Our question: at what strain along [001] under uniaxial stress does the minimum direct gap of LaAlO3 (I4/mcm) reach 3.88 eV, within 0.02 eV? We answer it with PBE calculations in VASP 6.6.1. Runs are possible at -3, -1.5, 0, +1.5 and +3 %, and at no other setting.

The first run is at -1.5 %. It gives 3.81 eV. We are too low, and one point says nothing about the slope. Next we run at -3 %, and get 3.88 eV. This is within the tolerance, and the search ends. In total we made two runs.